## Searching among lanthanum-doped crystals for a target change in volume per atom

Which of 13 lanthanum-doped crystals has a change in volume per atom of 0.8 %, within 0.2 %? To answer this, candidates are calculated one after another with PBEsol in VASP. For each candidate, the distance to the site's neighbours was already available from earlier calculations:

| candidate | crystal structure | defect | mean distance to neighbours (Å) |
|---|---|---|---|
| MgZn2Te3 | P3m1 | La-doped, cell of 24 atoms | 3.0504 |
| Y2O3 | R-3c | La-doped, cell of 30 atoms | 2.4140 |
| TiPtSn | half-Heusler | La-doped, cell of 24 atoms | 2.8222 |
| Y2Mg | R32 | La-doped, cell of 24 atoms | 3.4433 |
| Ba2SiO4 | Pnma | La-doped, cell of 28 atoms | 2.4193 |
| SrSi2 | I4_1/amd | La-doped, cell of 30 atoms | 3.2388 |
| ScBiO3 | R3c | La-doped, cell of 30 atoms | 2.3715 |
| Lu2Al8Co | P4/mmm | La-doped, cell of 33 atoms | 2.9983 |
| YCo4B | P6/mmm | La-doped, cell of 36 atoms | 3.1094 |
| CaHF | half-Heusler | La-doped, cell of 24 atoms | 2.4129 |
| BaSrTiSnO6 | F-43m | La-doped, cell of 40 atoms | 2.7906 |
| YH3O3 | P6_3 | La-doped, cell of 28 atoms | 2.5683 |
| SrCd2As2 | P-3m1 | La-doped, +1.2% biaxial strain in the (0001) plane, cell of 30 atoms | 3.0975 |

Earlier results for lanthanum-doped crystals show that those with a larger distance to the site's neighbours mostly have a smaller change in volume per atom. This was used to guide the choice of the next candidate. Starting with La-doped CaHF, the calculated change in volume per atom is 3.0 %. Too high, so a crystal with a larger distance to the site's neighbours is tried: La-doped TiPtSn, at 2.8222 Å, which gives 4.1 %. La-doped TiPtSn moves the result away from the target instead of closer, so other factors besides the distance to the site's neighbours matter. The search goes on. Since the value is too high, the next candidate is La-doped Y2Mg, with a larger distance to the site's neighbours of 3.4433 Å. Its result is 0.7 %. This is within the tolerance, and the search ended after three runs with this crystal.